You want to know what share of Si replaced by C brings the lattice parameter c of Si3Ge4Sn3 (Cm) to 10.27 Å, give or take 0.05 Å. I find out with PBE in GPAW 26.7.0. Keep in mind that the setup allows 0, 33.3, 66.7 and 100 % and nothing else.

At 33.3 %, the first run comes out at 9.97 Å. The value is too low. With only one run I cannot tell the direction, so I try 100 % next and get 9.28 Å.

From the last two runs, a linear estimate gives about 4 %. The nearest available setting is 0 %, and there I get 10.30 Å. This meets the target 10.27 Å within the tolerance, so no further runs are needed.